Finding the share of Si replaced by Ge at which CoNi2Si6 (Immm) reaches a target formation energy

For CoNi2Si6 (Immm), the share of Si replaced by Ge is varied until the formation energy comes to −0.20 eV/atom, within 0.01 eV/atom. The calculations use PBE in CP2K. Only the settings 0, 33.3, 50, 83.3 and 100 % are available for runs.

A first calculation at 0 % yields −0.39 eV/atom. Too low at the extreme setting, so the next run moves inward. At 50 % the result is −0.20 eV/atom. This matches the target within tolerance. Two runs in total.